This search looks for a lattice parameter a of 7.819 Å, within 0.070 Å, among 10 crystals of space group Amm2. Each candidate is calculated in turn with LDA+U in SIESTA 5.4.2. The table below lists the known mean atomic mass of each candidate.

\begin{tabular}{lr}
\hline
candidate & mean atomic mass (u) \\
\hline
HfTiSn2O6 & 55.98 \\
TiSnPb2O6 & 67.70 \\
Li8ZrSnO8 & 21.86 \\
Li8SnPbO8 & 28.30 \\
Ca2TiSnO6 & 34.27 \\
HfTiGe2O6 & 46.76 \\
Ba2TiSnO6 & 53.72 \\
Li8SiSnO8 & 18.35 \\
CrW2MoO12 & 44.23 \\
Li8TiSnO8 & 19.45 \\
\hline
\end{tabular}

Among crystals of space group Amm2, those with a higher mean atomic mass mostly have a larger lattice parameter a, according to earlier results. The search uses this trend.

1. Our first candidate, Li8SiSnO8, yields 6.056 Å.
2. The result undershoots. A higher mean atomic mass should help, so we take HfTiSn2O6 (55.98 u). It returns 7.849 Å.

The search is complete after two runs, as this crystal meets the target within the tolerance.